### Finding the strain along [0001] under uniaxial stress that gives CoNi2Si6 (P-3m1) the desired transverse strain

The aim here is to find the strain along [0001] under uniaxial stress at which the transverse strain of CoNi2Si6 (P-3m1) reaches −0.5 % within 0.1 %, using PBEsol calculations in VASP. Runs are available at -2.4, -1.2, +1.2 and +2.4 % and at no other settings, which means the setting in question can only be one of these.

The first run, at +1.2 %, gives −0.3 %. It is known that a crystal that is stretched in one direction usually shrinks across it. With the current value too high, this pointed the search toward +2.4 %, and the run there gave −0.6 %. The result is within the tolerance of the target, which concludes the search.